Mean nearest-neighbour distance among crystals of space group P3m1

Exercise: which of 8 crystals of space group P3m1 has a mean nearest-neighbour distance of 2.2603 Å, within 0.0100 Å? The mean nearest-neighbour distance is calculated one candidate at a time with SevenNet-l3i5 in SevenNet. For all candidates, the mean atomic mass is available beforehand:

| candidate | mean atomic mass (u) |
|---|---|
| Pd7Si2Ge2 | 86.0 |
| Cd2HgSeS2 | 94.8 |
| TiNbN2 | 42.2 |
| Si7Ge9 | 53.1 |
| In2SbN | 91.4 |
| GeSn2C | 80.5 |
| Ce2LuYO6 | 64.0 |
| Zn3CdTe4 | 102.4 |

The choice is guided by a trend seen in earlier results for crystals of space group P3m1: a higher mean atomic mass mostly comes with a larger mean nearest-neighbour distance.

A first calculation, for Zn3CdTe4, yields a mean nearest-neighbour distance of 2.7096 Å.

This result is too high. A crystal with a lower mean atomic mass is tried next. That is Si7Ge9, with a mean atomic mass of 53.1 u. It gives 2.4190 Å.

The value exceeds the target, so the choice moves to a lower mean atomic mass. TiNbN2 (42.2 u) gives 1.9924 Å.

After three runs, the interval for mean atomic mass has narrowed to 42.2 u to 53.1 u. This follows from the results and from the rule used to choose each candidate. Since no untried candidate lies in the interval, no further run is made. The closest value found was 2.4190 Å, obtained for Si7Ge9.